At which biaxial strain in the (010) plane does the in-plane stress of Ti2Al3Cu (Cm) reach 1.296 GPa, within 0.300 GPa? I ran r2SCAN calculations in GPAW to find out. Calculations were possible at -1.5, -0.75, +0.75 and +1.5 %, and at no other settings.

Starting point -0.75 %, result -1.469 GPa.

The value so far is too low. Since more stretching needs more tensile stress, the next run goes to +1.5 %, which gives 2.380 GPa.

Drawing a straight line through the last two results puts the target near +0.87 %. I ran the nearest setting, +0.75 %, and got 1.243 GPa.

Good enough. The search ends here, after three runs in total.